The aim was to find the pressure at which the lattice parameter c of K2MgCrF6 (I4/mmm) came to 8.5474 Å, within 0.0300 Å. The runs used PBE in GPAW 26.7.0. Only a fixed set of settings was available for the simulations: 0, 2.5, 5 and 10 GPa.

At 0 GPa, the starting point, the result was 8.9483 Å.

With the current value too high, the search drew on a basic fact: pressure usually shortens the lattice parameters. Following it, the next run was made at 2.5 GPa and gave 8.7209 Å.

Drawing a straight line through the two latest results suggested about 4.4 GPa. The nearest setting, 5 GPa, gave 8.5641 Å.

That was close enough to 8.5474 Å, and the search ended after three runs.